The aim here is to find the strain along [111] under uniaxial stress at which InFeCo2 (Heusler) has a density of 9.34 g/cm³, give or take 0.01 g/cm³. Each run uses PBEsol in VASP. Runs can be done only at -2, -1, 0, +1 and +2 %, and at no other settings.

We start at 0 %, which gives 9.41 g/cm³. So far the result is too high, and stretching a crystal usually lowers its density. That points to +2 %, and the run there gives 9.33 g/cm³. Close enough to 9.34 g/cm³, so no further runs are needed. An interpolation between the runs puts the exact value of 9.34 g/cm³ at about +1.75 %.